We are looking for a crystal among 15 crystals that contain hafnium whose Young's modulus is 383.8 GPa to within 10.0 GPa. The Young's modulus is calculated for one candidate after another, using PET-OMat-S in UPET. We begin with what earlier calculations tell us: the formation energy of every candidate, shown in the table below.

| candidate | formation energy (eV/atom) |
|---|---|
| Hf2PtWSi4 (Pm) | -0.4643 |
| HfTaC2 (P-4m2) | -0.2734 |
| ZrHfNb2N4 (Pmc2_1) | -1.4108 |
| Hf2WMoN4 (P4mm) | -0.9624 |
| HfTaWC3 (I4mm) | -0.4729 |
| HfCrGa4 (Pmmm) | -0.0437 |
| MgHf2IN3 (P4/mmm) | -1.3170 |
| ZrHfCrN3 (P3m1) | -1.3539 |
| HfMoC (P3m1) | -0.4614 |
| Hf2TiMo (Heusler) | 0.0548 |
| HfWSi (Ima2) | -0.4009 |
| HfMoN2 (Imm2) | -0.9768 |
| HfTi2N3 (C2/c) | -1.7783 |
| ZrHf2CN2 (Imm2) | -1.5832 |
| ZrHfNbN3 (P-3m1) | -1.5372 |

Earlier results for crystals that contain hafnium show that those with a higher formation energy mostly have a lower Young's modulus. We used this to guide our choice of candidates.

Our first choice is HfCrGa4, with a calculated Young's modulus of 82.3 GPa. Since we are below the target, we look for a lower formation energy. For ZrHf2CN2 it is -1.5832 eV/atom, and the result is 377.9 GPa. This is the crystal we were looking for, so the search ends here after two runs.